Matching a wanted maximum zone-centre phonon frequency without LO shift within crystals of the WC type

Among 11 crystals of the WC type, one with a maximum zone-centre phonon frequency without LO shift of 264.6 cm⁻¹, within 10.0 cm⁻¹, is sought. Calculations use PBEsol in VASP, for one candidate at a time. Earlier calculations provide the bulk modulus for each candidate, as listed in the table.

```
candidate,bulk modulus (GPa)
WGe,215.2
NbP,199.5
TaN,364.7
CoRh,242.6
VN,362.6
CuRh,219.9
WSi,232.5
AgMo,192.9
GaP,85.3
NbN,338.7
RuMo,304.2
```

The choice follows a trend seen in earlier results for crystals of the WC type. Those with a higher bulk modulus mostly have a higher maximum zone-centre phonon frequency without LO shift.

First comes NbN. Its result is 547.7 cm⁻¹. The result is too high. We turn to a lower bulk modulus and choose AgMo (192.9 GPa). It yields 201.7 cm⁻¹. From the last two results, a linear estimate gives a bulk modulus of about 219.4 GPa. Among the remaining crystals, CuRh is nearest, at 219.9 GPa. The calculation gives 265.1 cm⁻¹. This crystal meets the target of 264.6 cm⁻¹. No more candidates need testing.